I looked for the share of Ge replaced by Si that gives Ge3Sn (P3m1) a density of 5.4 g/cm³, allowing 0.1 g/cm³ either way. The calculations use PBEsol in GPAW. The available runs cover 0, 33.3, 55.6, 88.9 and 100 % and nothing in between.

The run at 88.9 % comes out at 3.8 g/cm³. Since the result is too low and one point gives no direction, I add a run at 33.3 %. It gives 4.9 g/cm³. From a straight line through the last two runs I expect the target near 8 %, so I go to 0 %, the closest available. The result is 5.4 g/cm³. This result meets the target within the tolerance, and three runs were enough.